The question addressed is which pressure gives H3SeC4 (P2_1/c) a lattice parameter a of 9.224 Å to within 0.010 Å. The answer comes from a series of rVV10 calculations in the unnamed plane-wave code. The available settings are 0, 2, 3 and 4 GPa, and runs at any other setting are not possible.

Starting at 0 GPa, the workflow obtains 9.445 Å. It is known that pressure usually shortens the lattice parameters. With the value so far too high, the workflow continues on the side this indicates and calculates 3 GPa, which yields 9.222 Å. With this, the target of 9.224 Å is met within the tolerance, and no further runs are needed. Interpolation between the runs gives about 2.97 GPa as the setting for exactly 9.224 Å.